**Selecting by band gap among crystals that contain sodium**

I sought, among 16 crystals that contain sodium, a crystal with a band gap of 1.654 eV within 0.100 eV. The band gap was computed with optB88-vdW in VASP 6.6.1, one candidate at a time. The atomic positions and cell shapes are those obtained by an earlier relaxation with PBEsol.

I list here the mean atomic mass of the candidates, a quantity already available for all of them.

| candidate | structure | mean atomic mass (u) |
|---|---|---|
| NaSrHfBiO6 | F-43m | 59.4 |
| NaInPI | R3m | 73.9 |
| RbNaSeO4 | P-3m1 | 35.9 |
| NaHg | Cmcm | 111.8 |
| Na2TaNbO6 | P4/m | 41.6 |
| NaNbO3 | P4/mbm | 32.8 |
| NaNbSO2 | P4/mmm | 36.0 |
| KNaSeO4 | P-3m1 | 29.3 |
| Na6ZnSn2 | C2/m | 49.0 |
| NaNbS2 | P6_3/mmc | 45.0 |
| NaBiTeO | P4/nmm | 93.9 |
| K2Na2I2O | I4/mmm | 56.3 |
| NaTaO3 | P4/mbm | 50.4 |
| CsNaSeO4 | P-3m1 | 42.7 |
| NaLi4F5 | I4/mmm | 14.6 |
| Na2F3 | R-3c | 20.6 |

In earlier results for crystals that contain sodium, the mean atomic mass and the band gap have mostly moved in opposite directions, a higher mean atomic mass going with a smaller band gap. I follow this trend in picking the next candidate.

I began with RbNaSeO4, for which the band gap comes out as 3.619 eV.

Since the value exceeds the target, the next candidate should have a higher mean atomic mass. I chose NaSrHfBiO6 (59.4 u) and obtained 1.667 eV.

That matches the target of 1.654 eV, and the search among the crystals is complete.